The share of I replaced by Cl at which CuI (zinc blende) reaches a given maximum zone-centre vibration frequency

The runs below search for the share of I replaced by Cl that gives CuI (zinc blende) a maximum zone-centre vibration frequency of 173.68 cm⁻¹, allowing 8.00 cm⁻¹ either way. They were done with PBEsol in Quantum ESPRESSO 7.5. Calculations exist at 0, 25, 50, 75 and 100 %. Settings in between were not run.

At 25 %, the first calculation gives 198.60 cm⁻¹. Too high so far. A second point is needed to find the direction, and the run at 50 % gives 217.84 cm⁻¹. This step went the wrong way. Trying 0 %, on the other side, gives 157.03 cm⁻¹. The search stops here without a setting that fits. The neighbouring settings 0 % and 25 % give results on both sides of 173.68 cm⁻¹, but both are outside the tolerance. The closer of the two is 0 %, with 157.03 cm⁻¹. A straight line between them suggests about 10 % as the point where the target would be met.